The volume per atom of MgCdSe2 (R3m) as a function of biaxial strain in the (10-10) plane

We want to find the biaxial strain in the (10-10) plane at which MgCdSe2 (R3m) has a volume per atom of 28.6 Å³, to within 0.1 Å³. The calculations use PBE in the unnamed plane-wave code. Only the settings -1, -0.5, 0, +0.5 and +1 % can actually be computed here.

Starting at 0 %, we obtain 28.3 Å³. So far the result is too low. We know that stretching a crystal usually gives it more volume. That points us to +1 %, and this run gives 28.6 Å³. That is within the tolerance, so the search ends here after two runs.